Finding the pressure at which the density of Cd (hcp) is 9.6 g/cm³, within 0.1 g/cm³, took several PBEsol calculations in GPAW, which I describe below. Bear in mind that the calculations can be set up at 0, 2, 4 and 6 GPa and at no other settings.

The first run, at 2 GPa, gave 9.3 g/cm³.

The value so far was too low, and since pressure raises the density, the next setting had to lie on the side that corrects this. I chose 4 GPa, which gave 9.6 g/cm³.

Since this lies within the tolerance, the search was complete after two runs.